Search among 9 crystals that contain zinc for a band gap of 1.839 eV within 0.100 eV, calculating one candidate at a time with PBE in SIESTA 5.4.2. Known mean atomic mass of the candidates:

| candidate | mean atomic mass (u) |
|---|---|
| Li2MgZnAg4 (R-3m) | 66.88 |
| MgZn4CdO6 (P2/m) | 41.19 |
| Zn5SeS4 (Imm2) | 53.41 |
| MgZnSi2O6 (Cm) | 24.18 |
| ZnHgTeSe (P3m1) | 118.14 |
| SrZnPdSn2 (I-4m2) | 99.37 |
| Na4MgZnSi2O8 (P1) | 22.86 |
| Zn5Te3Se2 (R3m) | 86.76 |
| MgZnSn2O6 (R3) | 42.31 |

In earlier results for crystals that contain zinc, the band gap is mostly smaller when the mean atomic mass is higher. This is used to pick candidates.

The first candidate, MgZnSi2O6, gives 3.446 eV. This is too high, so a crystal with a higher mean atomic mass is taken next: Li2MgZnAg4, whose mean atomic mass is 66.88 u. It gives 0.000 eV. By a straight line through the last two points, the target lies near 44.09 u in mean atomic mass. MgZnSn2O6 (42.31 u) is nearest and gives 1.825 eV. This crystal lies within tolerance of the target, and the search is complete.